The question is which of 9 crystals that contain indium has a formation energy of -0.615 eV/atom, within 0.020 eV/atom. The formation energy is calculated with PET-OMAD-S in UPET 0.3.1, one candidate at a time. For every candidate, the mean atomic mass is known in advance:

| candidate | structure | mean atomic mass (u) |
|---|---|---|
| Al2GaInN4 | Pmm2 | 36.82 |
| In3SbAs2 | Cm | 102.68 |
| In6Sb2AsP3 | P3m1 | 91.69 |
| MgIn4CdSe8 | F-43m | 87.70 |
| Ga3InSb2As2 | Pm | 89.67 |
| Al2In2BiSbAs2 | Pmm2 | 95.52 |
| In2Cu3Ag | Amm2 | 88.02 |
| GaIn4Sb3As2 | Cm | 104.41 |
| In4Sb3As | Amm2 | 112.44 |

Earlier results for crystals that contain indium show that those with a higher mean atomic mass mostly have a higher formation energy. I used this to choose the candidates.

I started with In2Cu3Ag. Its formation energy comes out as 0.052 eV/atom. Since the value is too high, the next choice is Al2GaInN4, whose mean atomic mass is lower at 36.82 u. The result is -0.674 eV/atom. Too low. I moved to a higher mean atomic mass with MgIn4CdSe8 (87.70 u), which gives -0.611 eV/atom. This is the crystal I was looking for, so the search ends here.